At which biaxial strain in the (001) plane does the band gap of GeSn3O8 (C2/m) come to 0.773 eV, within 0.020 eV? This is determined with PBE in CP2K 2026.2. Structural relaxation was carried out beforehand with PBEsol. Computations were restricted to 0, +1, +2 and +3 %.

The first run, at +3 %, gives 0.475 eV.

The first run used an extreme setting and gave a value below the target, so only settings on one side remain. The next is +1 %, which gives 0.661 eV.

From a straight line through the last two results, the target lies at about -0.2 %. We run at 0 %, the nearest setting available, and obtain 0.780 eV.

The result matches the target of 0.773 eV within tolerance, and no further runs are needed.